There are 14 crystals that contain zirconium to choose from, and the one wanted has an effective hole mass of 0.85 mₑ, to within 0.04 mₑ. Its effective hole mass is found by calculations with rev-vdW-DF2 in Quantum ESPRESSO 7.5, done for one candidate after another. The band gap of each candidate is already known from earlier calculations and is listed in the table below.

\begin{tabular}{lrr}
\hline
candidate & structure & band gap (eV) \\
\hline
ZrPt2SnS8 & P2 & 1.199 \\
ZrSn4Se2S8 & P3m1 & 0.572 \\
Zr2Se3S & Cm & 0.301 \\
ZrGeO3 & I4/m & 1.986 \\
ZrHfSn2Se4S4 & P3m1 & 0.458 \\
ZrPtSe2S2 & Pm & 0.385 \\
ZrSn2S6 & P-3m1 & 0.886 \\
ZrSnF6 & P2/c & 4.102 \\
ZrNCl & R-3m & 1.740 \\
Zr3Hf2Se3S7 & P3m1 & 0.405 \\
ZrHf2Se6 & C2/m & 0.296 \\
Zr3HfS8 & R-3m & 0.680 \\
ZrS2 & P6\_3mc & 0.878 \\
ZrHfPtSe6 & R3 & 0.557 \\
\hline
\end{tabular}

The choice of candidates was guided by a trend seen in earlier results for crystals that contain zirconium: those with a larger band gap mostly have a larger effective hole mass. For the first candidate, Zr3Hf2Se3S7, the calculated effective hole mass is 0.31 mₑ. The result lies below the target, so ZrNCl is tried next, as its band gap is larger (1.740 eV). It gives 0.94 mₑ. A straight line through the two latest results points to a band gap near 1.549 eV. The remaining candidate closest to this is ZrPt2SnS8 (1.199 eV). The calculation yields 1.02 mₑ. With ZrPt2SnS8, the value moved away from the target instead of closer, which shows that the band gap does not decide everything. The search therefore continues. Since the result is above the target, a crystal with a smaller band gap is chosen next. This is ZrS2, whose band gap is 0.878 eV, and it gives 0.77 mₑ. A linear estimate points to a band gap of about 0.981 eV. Among the remaining crystals, ZrSn2S6 is closest (0.886 eV). For it, 0.85 mₑ is found. The result is within the tolerance, which means this crystal is the answer, found after five runs.